We have been working through 8 crystals that contain barium to find one with a band gap of 1.5 eV, within 0.1 eV, by calculating the band gap of each candidate in turn with PBE in GPAW.

Previous calculations provide the volume per atom for all candidates, which are summarised in the table that follows.

| candidate | structure | volume per atom (Å³) |
|---|---|---|
| BaPb | Cmcm | 42.5 |
| BaSrHf2O6 | Fm-3m | 14.7 |
| Ba2S3 | I4_1md | 29.9 |
| BaSrZrHfO6 | I-4 | 14.6 |
| Ba2WTeO8 | I-4 | 17.6 |
| BaAl4PbTe8 | P422 | 34.5 |
| BaCu2Se2 | I4/mmm | 22.1 |
| BaCaAl2Ga6 | C222 | 22.1 |

Among crystals that contain barium, a larger volume per atom has generally gone together with a smaller band gap in earlier results, so the search was steered accordingly.

Our starting point was BaPb, for which the calculation gave 0.0 eV. Since the value lay below the target, the next candidate was BaAl4PbTe8, which has a smaller volume per atom of 34.5 Å³, and its calculation returned 1.5 eV. This is the crystal that was sought, so the search ended here after two runs.